I want to find, among 8 films with (10-10) faces, one with an ionisation energy of 6.11 eV within 0.05 eV. Each candidate is calculated separately with PBE0@PBE in GPAW. All structures were first relaxed with r2SCAN, and I used them as they were.

For each candidate I already know the band gap from earlier calculations:

| candidate | crystal structure | film | band gap (eV) |
|---|---|---|---|
| ZrSiC2(10-10) | P6_3mc | 8.5 Å | 1.4 |
| CsCdBr3(10-10) | P6_3/mmc | 6.6 Å | 5.1 |
| Mg3Zn2CdTe6(10-10) | P31m | 20.1 Å | 3.1 |
| CdTe(10-10) | wurtzite | 15.8 Å | 2.5 |
| SiC(10-10) | P6_3mc | 8.0 Å, H-capped | 4.4 |
| AlN(10-10) | P6_3/mmc | 14.3 Å | 3.8 |
| CsCaBr3(10-10) | P6_3/mmc | 13.4 Å | 6.6 |
| Mg4PBr5(10-10) | P-62m | 20.4 Å | 3.8 |

I choose using a trend from earlier results for films with (10-10) faces: where the band gap is larger, the ionisation energy is mostly higher as well. For Mg3Zn2CdTe6(10-10), my first candidate, I obtain 6.34 eV. Too high. I move to a smaller band gap and choose CdTe(10-10) (2.5 eV), which gives 6.09 eV. This crystal meets the requirement, and the search ends.